Setting pressure so that MgAu (CsCl type) has the wanted volume per atom

Search over pressure for MgAu (CsCl type): the volume per atom should come to 15.338 Å³ within 0.090 Å³. Calculations: r2SCAN+D3(BJ), GPAW 26.7.0. Runs are limited to 0, 5, 10 and 15 GPa.

Initial setting 0 GPa gives 17.179 Å³. So far the result is too high. Because pressure lowers the volume per atom, the search moves to 5 GPa. The result there is 16.413 Å³.

On a straight line through the last two runs, the target falls at about 12.0 GPa. The run at 10 GPa, closest to that, gives 15.806 Å³. From a linear estimate, the target lies at about 13.9 GPa. Running the nearest setting, 15 GPa: 15.304 Å³. This is within the tolerance, so the search ends.